In this part we want to find the shear strain between [001] and [110] at which the mean nearest-neighbour distance of Ga3B2N5 (I-4m2) reaches 1.734 Å, within 0.001 Å. To answer this we ran calculations with PBEsol in VASP. The calculations could be done at 0, +1.5, +3 and +4.5 % only.

The run at +1.5 % comes out at 1.748 Å. This is too high, and one run cannot tell us which way to go, so we tried +4.5 % next. It gives 1.734 Å. This meets the target of 1.734 Å within the tolerance, which ends the search.